r2SCAN calculations in VASP are used to find the strain along [001] under uniaxial stress at which Al3Ga2InN6 (Cm) has a volume per atom of 11.59 Å³, to within 0.01 Å³. Only the settings -0.5, 0, +0.5 and +1 % are open for runs.

Initial setting +0.5 % gives 11.56 Å³.

The value so far is too low. Since stretching a crystal usually gives it more volume, the next setting is +1 %, which gives 11.59 Å³. This is within the tolerance, so the search ends.